Finding a crystal with a wanted effective hole mass among crystals that contain tantalum

This part looks for a crystal among 12 crystals that contain tantalum whose effective hole mass is 2.012 mₑ, with a tolerance of 0.060 mₑ. Candidates are calculated one after the other with r2SCAN, using VASP 6.6.1. From previous calculations, the minimum direct gap is known for all of the candidates. These values are collected in the table.

```
candidate                  minimum direct gap (eV)
LiTaO3 (Fd-3m)                               3.630
Ta2ZnO6 (P4_2/mnm)                           3.392
Mg2TaN3 (C2/m)                               1.888
LaTaO4 (Cmmm)                                3.242
LaYTa2O8 (C2)                                4.706
TaCu3Se4 (P-43m)                             0.990
YTaS4 (C2/c)                                 1.013
TaAu3Te2S2 (Cmm2)                            1.480
TaFeSb (half-Heusler)                        1.717
KTaO3 (Pnma)                                 2.232
Sc2TaVO8 (I-4)                               2.870
TaAgO3 (cubic perovskite)                    2.585
```

The choice of candidates was guided by a trend seen in earlier results for crystals that contain tantalum: those with a larger minimum direct gap mostly have a larger effective hole mass.

Starting with YTaS4, the effective hole mass comes out as 0.433 mₑ. The result lies below the target, so LiTaO3 is tried next, as its minimum direct gap is larger (3.630 eV). It gives 1.308 mₑ. Since the result is below the target, a crystal with a larger minimum direct gap is chosen next. This is LaYTa2O8, whose minimum direct gap is 4.706 eV, and it gives 1.986 mₑ. This result is close enough to the target of 2.012 mₑ, so the search ends with this crystal after three runs.